Among 9 films with (11-20) faces, the task is to identify a crystal whose electron affinity equals 4.143 eV within 0.020 eV. Each candidate in turn is calculated with r2SCAN in the unnamed plane-wave code. Structural relaxation had been carried out with PBE before the properties were calculated. The following table collects the band gap of every candidate, taken from earlier calculations.

| candidate | crystal structure | film | band gap (eV) |
|---|---|---|---|
| LiNbO3(11-20) | R3c | 7.8 Å | 3.4 |
| Ga2SbAs(11-20) | R3m | 4.2 Å | 1.5 |
| NbSiC2(11-20) | P3m1 | 4.8 Å | 0.4 |
| GaInAsN(11-20) | R3m | 7.4 Å | 0.3 |
| KSbO3(11-20) | R-3 | 11.0 Å | 2.8 |
| ZnCdTeSe(11-20) | R3m | 10.9 Å | 1.7 |
| In2SbP(11-20) | P3m1 | 13.3 Å | 0.7 |
| AlBAs2(11-20) | R3m | 16.7 Å | 0.5 |
| SiSnC2(11-20) | P6_3mc | 8.4 Å | 0.5 |

For films with (11-20) faces, it is known from earlier results that the band gap and the electron affinity mostly move in opposite directions: those with a larger band gap tend to have a smaller electron affinity. This served as a guide in choosing. As a starting point, ZnCdTeSe(11-20) is calculated, giving an electron affinity of 3.996 eV. With the result too low, In2SbP(11-20) is chosen next for its smaller band gap of 0.7 eV. It gives 4.144 eV. The result agrees with the target of 4.143 eV within the tolerance, and the search among the crystals ends here.